An ionisation energy of 5.24 eV, within 0.03 eV, is sought among 9 films that contain carbon. Candidates are calculated one after another with LDA in Quantum ESPRESSO. The crystal structures had been relaxed with PBEsol before these calculations. Earlier calculations provide the band gap of all candidates. They are collected in the table below.

<table>
<tr><th>candidate</th><th>crystal structure</th><th>film</th><th>band gap (eV)</th></tr>
<tr><td>Si4C(100)</td><td>I-4m2</td><td>3.5 Å</td><td>0.187</td></tr>
<tr><td>GeSiC2(11-20)</td><td>R3m</td><td>9.5 Å, H-capped</td><td>2.083</td></tr>
<tr><td>SiC(10-10)</td><td>wurtzite</td><td>5.3 Å, H-capped</td><td>3.287</td></tr>
<tr><td>RbSrCO3F(11-20)</td><td>–</td><td>8 Å, O at the surface</td><td>3.502</td></tr>
<tr><td>BaP2C(10-10)</td><td>R-3m</td><td>9.0 Å</td><td>0.834</td></tr>
<tr><td>Rb3Sr3Se2C3O7F3(11-20)</td><td>–</td><td>8 Å, Se at the surface</td><td>2.568</td></tr>
<tr><td>Rb3Sr3C3S2O7F3(11-20)</td><td>–</td><td>8 Å, S at the surface</td><td>2.915</td></tr>
<tr><td>TiSiC2(11-20)</td><td>P6_3mc</td><td>8.1 Å</td><td>0.598</td></tr>
<tr><td>Sr2Li2TeC(100)</td><td>Pmn2_1</td><td>8.2 Å</td><td>0.256</td></tr>
</table>

In films that contain carbon, the band gap and the ionisation energy mostly rise together, as earlier results show. Those with a larger band gap thus tend to have a higher ionisation energy. This guided the search.

The first candidate is RbSrCO3F(11-20). Its ionisation energy is 5.61 eV.

The value is too high. The search moves to a smaller band gap. Rb3Sr3C3S2O7F3(11-20), with 2.915 eV, gives 5.44 eV.

A linear estimate from the last two results gives a band gap of about 2.224 eV. The closest remaining crystal is GeSiC2(11-20), at 2.083 eV. Its result is 4.95 eV.

From the last two results, a linear estimate gives a band gap of about 2.575 eV. The next candidate is Rb3Sr3Se2C3O7F3(11-20), with 2.568 eV. It gives 5.22 eV.

This crystal is therefore the one sought.